Target for this series: a band gap of 2.42 eV for K2CuAs (Cmcm), within 0.01 eV, by adjusting the biaxial strain in the (001) plane. Calculations are done with PBE0 in VASP 6.6.1. The geometries were not relaxed in these calculations but taken from an earlier relaxation with PBE. It should be recorded that runs were possible at -2.25, -1.5, -0.75 and 0 % and at no other settings.

At 0 %, the result was 2.38 eV. Because the first run was made at the extreme setting and its result was too low, the search can proceed in one direction only. The run at -0.75 % followed and gave 2.42 eV. The target is thus met within the tolerance, and the search concludes.